I looked for the biaxial strain in the (110) plane at which YClO (P4/nmm) has a minimum direct gap of 5.11 eV, allowing 0.03 eV either way, and used PBEsol in GPAW for every run. The structures used here had already been relaxed with PBE. The available settings are 0, +1.5, +3 and +4.5 %. No runs are possible between or beyond these values.

The first run, at +3 %, gave 4.74 eV.

The result lies below the target, but one run says nothing about the direction, so I added a run at 0 %. That gave 5.10 eV.

Since this lies within the tolerance, no further runs were needed. The search took two runs in total.